Finding the biaxial strain in the (100) plane that gives HfSiO4 (Cmmm) a chosen minimum direct gap

Using PySCF 2.15.1 with PBEsol, runs at several values of the biaxial strain in the (100) plane are made until the minimum direct gap of HfSiO4 (Cmmm) is within 0.01 eV of 1.57 eV. All calculations start from structures that had already been relaxed with PBE. Runs are available only at the following settings: -2.4, -1.2, 0, +1.2 and +2.4 %.

The first run, at 0 %, gives 1.62 eV. That is too high. One run does not show which way to go, so a second run follows at +2.4 %. It gives 1.70 eV. The last two runs, joined by a straight line, give an estimate of about −1.5 %. The next run therefore goes to −1.2 %, the nearest available setting, giving 1.57 eV. That falls within the tolerance, which completes the search in three runs.